The aim here is to find the biaxial strain in the (0001) plane at which MoN (P6_3mc) has a volume per atom of 10.06 Å³, within 0.01 Å³. The calculations use PBE in VASP. Keep in mind that results exist only at -1, -0.5, 0, +0.5 and +1 %.

At 0 %, the first result is 10.13 Å³.
So far the result is too high. We know that stretching a crystal usually gives it more volume, so the search moves to −1 %. That run gives 9.99 Å³.
From the last two runs, a linear estimate gives roughly −0.50 %. The next run is at −0.5 %, the nearest available, and gives 10.06 Å³.
That is within the tolerance, so the search stops here.